A density of 6.65 g/cm³, within 0.20 g/cm³, is looked for among 13 crystals that contain zirconium. Candidates are calculated singly with PBE+D3(BJ) in the unnamed plane-wave code.

The candidates are listed with their known mean atomic mass.

\begin{tabular}{lr}
\hline
candidate & mean atomic mass (u) \\
\hline
ZrTiN2Cl2 (Pmm2) & 40 \\
ZrPbBr2O2 (P4mm) & 82 \\
ZrS2 (fluorite) & 52 \\
Zr2Te3Se (P-3m1) & 107 \\
ZrTiS4 (P-3m1) & 45 \\
Zr3PtSe8 (P-3m1) & 92 \\
ZrPtSe4 (P-3m1) & 100 \\
ZrTiSe2S2 (P3m1) & 60 \\
Zr2Se3S (Cm) & 75 \\
ZrTeSe (R3m) & 99 \\
ZrHf2Nb2S10 (Cm) & 64 \\
ZrHf2Te3Se3 (P3m1) & 119 \\
ZrHf3O8 (I-42m) & 63 \\
\hline
\end{tabular}

Earlier results for crystals that contain zirconium show that those with a higher mean atomic mass mostly have a higher density. This was used to guide the choice of candidates.

The first candidate is ZrS2, for which 4.33 g/cm³ is obtained. Since the value is too low, a higher mean atomic mass is looked for. Zr3PtSe8 (92 u) is chosen and gives 6.52 g/cm³. This crystal is therefore the one that was sought, and the search ends after two runs.